This section seeks the pressure for which HfWO5 (Pmma) attains a volume per atom of 11.980 Å³, allowing a deviation of 0.030 Å³. The volume per atom is calculated with WC using SIESTA. Runs were possible at 0, 2.5, 5 and 10 GPa only, and the discussion below is confined to these settings.

Beginning at 5 GPa, the first run returns 12.227 Å³.

At 10 GPa, the calculation gives 11.979 Å³. This setting was selected because the preceding value was too high and because pressure lowers the volume per atom.

As this value is within the tolerance of the target, the search is concluded, having required two runs in total.

Between the runs, interpolation gives about 9.98 GPa as the setting at which the value would be exactly 11.980 Å³.